## Determination of the shear strain between [110] and [001] at which Al2GaInN4 (P-42m) attains a given band gap

Calculations with r2SCAN+D3(BJ) in the unnamed plane-wave code are used to determine the shear strain between [110] and [001] at which the band gap of Al2GaInN4 (P-42m) equals 2.299 eV, within 0.006 eV. It is assumed that runs are possible at 0, +2.25, +4.5 and +6.75 % and at no other settings.

A first run is made at 0 %, and a value of 2.423 eV is obtained. The value from the first run, made at a limiting setting, is too high. The search is thus confined to one side, and +4.5 % is tried next, giving 2.366 eV.

The target has been approached but not reached. Continuing in the same direction, +6.75 % is chosen, and 2.297 eV is obtained. The target of 2.299 eV is thus met within the tolerance, and the search is complete after three runs. By interpolation between the runs, a value of exactly 2.299 eV is estimated at approximately +6.68 %.